**Matching a wanted maximum zone-centre phonon frequency without LO shift within crystals of space group P31m**

I wanted to find, among 11 crystals of space group P31m, one with a maximum zone-centre phonon frequency without LO shift of 287 cm⁻¹ give or take 20 cm⁻¹. Each candidate was calculated in turn with PET-OMat-S in UPET.

For each candidate I already had the mean atomic mass, shown in this table.

| candidate | mean atomic mass (u) |
|---|---|
| Al3GaB2P6 | 29.8 |
| Al2Ga3InN6 | 38.5 |
| Zn3Pb3TeSe3S2 | 103.9 |
| AlGa2In3As6 | 80.0 |
| AlGa2In3P6 | 58.1 |
| Si5Ge | 35.5 |
| Ga3InBi2N6 | 68.8 |
| Si3Ge6SnPb2 | 87.8 |
| ScAl2Ga3N6 | 32.7 |
| In6AsN5 | 69.5 |
| AlGa2In3Sb6 | 103.5 |

I chose the next candidate using a trend from earlier results: for crystals of space group P31m, a higher mean atomic mass mostly means a lower maximum zone-centre phonon frequency without LO shift.

I started with In6AsN5, which gives 533 cm⁻¹.

With the value too high, the next candidate is Zn3Pb3TeSe3S2, with a higher mean atomic mass (103.9 u). It yields 283 cm⁻¹.

This is the one, and the search ends here.